At which biaxial strain in the (001) plane does the density of LiBiS2 (P4/mmm) reach 5.45 g/cm³, within 0.01 g/cm³? Calculations with PBEsol in VASP answer this. Calculations are available only at the following settings: 0, +0.75, +1.5 and +2.25 %.

At 0 %, the result is 5.51 g/cm³. The value so far is too high. Since stretching a crystal usually lowers its density, the next run moves to +0.75 %, which gives 5.44 g/cm³. The result is close enough to the target of 5.45 g/cm³, and the search stops here.